Screening crystals that contain nickel for a target density

The question addressed is which of 12 crystals that contain nickel reaches a density of 6.96 g/cm³, within 0.20 g/cm³. The density is obtained candidate by candidate from PBE calculations in VASP 6.6.1. For all candidates, the mean atomic mass is available in advance, as shown below.

```
candidate           mean atomic mass (u)
NiMo2 (fluorite)                   83.53
Ni4Pd (Immm)                       68.24
NiPdGe2 (Pmm2)                     77.59
TaAl2Ni (I4/mmm)                   73.40
NbNiWSi6 (I4mm)                    55.99
Cr2NiO4 (spinel)                   32.38
MnNi4Ag3 (I4/mmm)                  76.67
FeNi2Pt (Pmmm)                     92.08
Ni5PdSn2 (Pmm2)                    79.66
Mn2Fe4CoNi (Pmmm)                  56.36
CoNiSi4 (P4/nmm)                   38.33
Ba2CoNiO5 (P4/mmm)                 52.48
```

For crystals that contain nickel, earlier results indicate that the density is mostly higher where the mean atomic mass is higher. This trend is used to choose the next candidate.

The first calculation, for NiPdGe2, gives 8.67 g/cm³. Since the result is too high, the search moves to a lower mean atomic mass. The candidate Ni4Pd, whose mean atomic mass is 68.24 u, gives 9.54 g/cm³. With Ni4Pd, the result moves in the opposite direction to that suggested by the rule of thumb. The mean atomic mass is clearly not all that counts, and the search continues with the remaining candidates. As the result exceeds the target, the next candidate should have a lower mean atomic mass. CoNiSi4, at 38.33 u, is chosen and yields 4.89 g/cm³. Drawing a straight line through the two most recent results, one expects the target at a mean atomic mass of roughly 51.64 u. Among those left, Ba2CoNiO5 (52.48 u) is nearest, and its result is 6.38 g/cm³. According to a linear estimate based on the last two results, the target corresponds to a mean atomic mass of about 57.99 u. Mn2Fe4CoNi, at 56.36 u, is the closest candidate remaining and gives 8.07 g/cm³. A linear estimate from the two latest results gives a mean atomic mass of approximately 53.81 u. Of the candidates not yet calculated, NbNiWSi6 lies nearest at 55.99 u, and it yields 6.82 g/cm³. This result matches the target within the tolerance, so the crystal is the one being looked for. The search required six runs.